**Which thickness of a film with (110) faces gives Mg3ZnO4 (P4/mmm) the wanted band gap**

The target is a band gap of 2.331 eV for Mg3ZnO4 (P4/mmm), within 0.004 eV, and the setting to find is the thickness of a film with (110) faces. The runs used PBEsol in VASP. The setup allows runs at 4.2, 6.3, 8.5 and 10.6 Å and at no other settings.

The first setting is 8.5 Å. The result is 2.422 eV. The value is too high. With only one run the direction is unknown, so I tried 10.6 Å, which gives 2.438 eV. Since that step went the wrong way, the next setting is 6.3 Å, on the other side, giving 2.331 eV. This lies within the tolerance of the target, which ends the search.